## A search through crystals of three elements for a wanted value of bulk modulus

Problem: among 10 crystals of three elements, find one with a bulk modulus within 6 GPa of 131 GPa. Method: r2SCAN, in the unnamed code, calculating one candidate after another.

From earlier calculations we already know the shortest interatomic distance of every candidate. These values are collected in the following table.

```
candidate	shortest distance (Å)
BaTiO3 (Amm2)	1.85
CsPbCl3 (cubic perovskite)	2.84
BaZrO3 (cubic perovskite)	2.10
CsPbI3 (cubic perovskite)	3.17
PbTiO3 (cubic perovskite)	1.97
BaSnO3 (cubic perovskite)	2.07
BaTiO3 (R3m)	1.87
LiNbO3 (R-3c)	1.96
CuInS2 (chalcopyrite)	2.31
CsSrF3 (cubic perovskite)	2.38
```

For crystals of three elements, earlier results suggest that the bulk modulus tends to be lower when the shortest interatomic distance is larger. We let this guide the search. The first candidate is PbTiO3, and its bulk modulus comes out as 193 GPa. We are above the target, so we move to CsSrF3, with a larger shortest interatomic distance of 2.38 Å. Its result is 45 GPa. A straight line through the last two results puts the target at a shortest interatomic distance of about 2.14 Å. Of the remaining crystals, BaZrO3 comes nearest (2.10 Å), and it gives 163 GPa. Too high. We therefore choose CuInS2, whose shortest interatomic distance is larger (2.31 Å), and find 74 GPa. Let us take stock. The rule behind the search, applied to the results we have, says the wanted crystal should have a shortest interatomic distance from 2.10 Å to 2.31 Å. Checking the untried candidates shows that none has a value there. The search therefore finishes without a match, and the closest result is still BaZrO3's, at 163 GPa.